We look for a crystal with an effective electron mass of 0.300 mₑ, give or take 0.020 mₑ, among 17 crystals of space group R3m. The calculations use revTPSS in VASP and are done for one candidate at a time.

Earlier calculations give the minimum direct gap of each candidate, listed in the table below.

| candidate | minimum direct gap (eV) |
|---|---|
| SrCaTeS | 2.33 |
| Y3AlInN5 | 1.44 |
| SiC | 3.09 |
| BaSrIN | 1.57 |
| GaAlSb2 | 0.59 |
| ZnCdTe2 | 0.93 |
| GaAlAs2 | 1.16 |
| CdPb4Te4Se | 0.78 |
| MgGaInO4 | 2.19 |
| BaSrZr2O6 | 3.34 |
| ZrGe2SnO6 | 2.76 |
| CdPbSeS | 0.99 |
| Al5As4P | 2.29 |
| InAlN2 | 0.35 |
| ZrSnPb2O6 | 2.93 |
| Al2AsP | 2.24 |
| Mg4TeSe3 | 1.81 |

For crystals of space group R3m, earlier results suggest that the effective electron mass tends to be larger when the minimum direct gap is larger. We let this guide the search.

For the first candidate, SrCaTeS, we obtain an effective electron mass of 0.378 mₑ. The result is above the target. The next candidate should have a smaller minimum direct gap, so we take Mg4TeSe3 (1.81 eV) and obtain 0.201 mₑ. The linear estimate from the last two results is a minimum direct gap of about 2.10 eV. We take MgGaInO4, whose minimum direct gap of 2.19 eV is nearest, and obtain 0.232 mₑ. The result is below the target. The next candidate should have a larger minimum direct gap, so we take Al5As4P (2.29 eV) and obtain 0.311 mₑ. This crystal meets the requirement, and we stop here after four runs.